We ask at which strain along [11-20] under uniaxial stress the mean nearest-neighbour distance of NiO (R-3m) reaches 2.0774 Å within 0.0006 Å, and answer this with r2SCAN calculations in the unnamed code. We compute this quantity only at -2.25, -1.5, -0.75 and 0 %.

At 0 %, the calculation yields 2.0813 Å. With the current value too high, we turn to −1.5 %, because stretching a crystal usually moves its atoms apart. This run yields 2.0733 Å. The straight line through the two most recent points crosses the target at roughly −0.73 %. Running at −0.75 %, as close as the settings allow, gives 2.0773 Å. This run satisfies the tolerance and completes the search.

We summarize all of these runs below, in the order in which they were made.

```
strain (%)  mean nearest-neighbour distance (Å)
0                                        2.0813
−1.5                                     2.0733
−0.75                                    2.0773
```